## Selection from crystals that contain barium by Debye temperature

The aim is to find, among 16 crystals that contain barium, one with a Debye temperature of 576 K, within 20 K. Candidates are calculated one by one with SevenNet-0 in SevenNet. Earlier calculations give the volume per atom of each candidate:

```
candidate             structure  volume per atom (Å³)
BaSrHfTiO6                 Pmmm                  13.6
BaCuF3         cubic perovskite                  15.4
BaSr2Ti3O9                P-3m1                  12.6
KBa4Sb3O                 I4/mcm                  37.3
BaNaTi2O6                P4/mmm                  12.5
BaHf2PbO6                  Pmm2                  14.7
BaSrO4                     Amm2                  20.1
BaSnSO2                  P4/mmm                  18.4
Ba3Y2O5F2                I4/mmm                  18.8
Ba3Zr2NbO9               P4/mmm                  15.1
BaZnNF                   P4/nmm                  16.8
Ba4ZrSn3O12               Im-3m                  14.9
Ba2TiPbO6                P4/mmm                  14.8
BaPbF6                     R-3m                  16.7
Ba2Na4SrCaBi4              C2/m                  34.3
BaSr2Hf3O9                P-3m1                  14.4
```

Earlier results for crystals that contain barium show that those with a larger volume per atom mostly have a lower Debye temperature. This guides the choice. Run 1 is BaSnSO2. Its Debye temperature is 382 K. The value is below the target, so BaNaTi2O6 comes next. Its volume per atom, 12.5 Å³, is smaller, and its result is 569 K. This is the crystal that was looked for, after two runs.